Finding the pressure that gives AlGa6InSb8 (F-43m) the right lattice parameter a

At what pressure does AlGa6InSb8 (F-43m) arrive at a lattice parameter a of 12.350 Å, give or take 0.007 Å? The search below answers this with r2SCAN calculations in VASP 6.6.1. Because runs can only be performed at 0, 0.5, 1, 1.5 and 2 GPa, the question comes down to choosing among these settings.

Starting at 0 GPa, the calculation returns 12.390 Å. So far the result is too high. Physics offers a guide here: pressure usually shortens the lattice parameters. Following that hint, the next run uses 0.5 GPa and yields 12.351 Å. This result is close enough to the target of 12.350 Å, and the search stops.